## ZrNbRu2Si2 (Pm): lattice parameter a against pressure

Which pressure gives ZrNbRu2Si2 (Pm) a lattice parameter a of 6.498 Å, to within 0.003 Å? Calculations with PBEsol in VASP are used to find out. Consider only 0, 2, 4, 6 and 8 GPa, since runs at any other setting are not possible here.

The run at 0 GPa returns 6.532 Å. The value so far is too high. Since pressure usually shortens the lattice parameters, the next setting is 2 GPa. It gives 6.516 Å.

From the last two runs, a linear estimate gives 4.2 GPa. The run at the nearest setting, 4 GPa, yields 6.500 Å. Since this agrees with the target 6.498 Å within the tolerance, the search stops here.